The question is which of 10 crystals that contain lithium has an effective electron mass of 0.27 mₑ, within 0.01 mₑ. The effective electron mass is calculated with r2SCAN in GPAW 26.7.0, one candidate at a time. For the structures themselves, a prior relaxation with PBEsol was used.

For each candidate, the band gap is available from earlier calculations:

| candidate | structure | band gap (eV) |
|---|---|---|
| Li5BiO | F-43m | 0.6 |
| LiTa2AgO6 | R3 | 2.5 |
| Li4IBr3 | Pm-3m | 5.8 |
| Na2LiAlH6 | Fm-3m | 3.3 |
| LiAlTe2 | I-42d | 2.7 |
| Li2HgI4 | P-42m | 2.0 |
| Li3AlGaInO6 | Cm | 4.0 |
| Li5SbO | F-43m | 1.3 |
| KLiH2S2 | P-4m2 | 3.7 |
| RbLiSe | P4/nmm | 3.1 |

The choice is guided by a trend seen in earlier results for crystals that contain lithium: a larger band gap mostly goes with a larger effective electron mass.

1. The first candidate is Li3AlGaInO6, and its effective electron mass comes out as 0.47 mₑ.
2. That is too high, so a crystal with a smaller band gap comes next: LiAlTe2, whose band gap is 2.7 eV. It gives 0.38 mₑ.
3. Based on a straight line through the previous two results, a band gap of about 1.1 eV should do it. That makes Li5SbO (1.3 eV) the best choice left, and it gives 0.19 mₑ.
4. From a linear estimate, the target should be near a band gap of 1.9 eV. Among the remaining crystals, Li2HgI4 (2.0 eV) is closest and gives 0.27 mₑ.

Close enough: this is the crystal that was wanted.